Search among crystals of space group P-6m2 that contain nitrogen for a specified elastic constant C11

Among 14 crystals of space group P-6m2 that contain nitrogen, a crystal with an elastic constant C11 of 649.15 GPa ± 10.00 GPa is sought. Candidates are calculated one after another using the unnamed plane-wave code at the PBEsol level. The following values of volume per atom were taken from earlier calculations on the candidates.

| candidate | volume per atom (Å³) |
|---|---|
| HfMo3N4 | 10.213 |
| Zr2W3N5 | 10.769 |
| ZrHfN2 | 11.599 |
| Ta3W2N5 | 10.401 |
| ZrTaN2 | 11.025 |
| Ta2WN3 | 10.431 |
| HfTi2NbN4 | 10.141 |
| Ti2BrN | 13.149 |
| VMo3N4 | 9.518 |
| CdAgN | 17.662 |
| W3MoN4 | 10.025 |
| VW3N4 | 9.660 |
| WMo7N8 | 9.837 |
| Ta2VN3 | 9.944 |

Among crystals of space group P-6m2 that contain nitrogen, a larger volume per atom has mostly been found together with a lower elastic constant C11 in earlier results, and the search is guided accordingly.

Zr2W3N5 was calculated first and yielded 587.76 GPa. Being below the target, the result points to a smaller volume per atom. For Ta2VN3 (volume per atom 9.944 Å³), the calculation gave 655.93 GPa. This is within the tolerance of the target, so this crystal is the one sought, and the search was ended after two runs.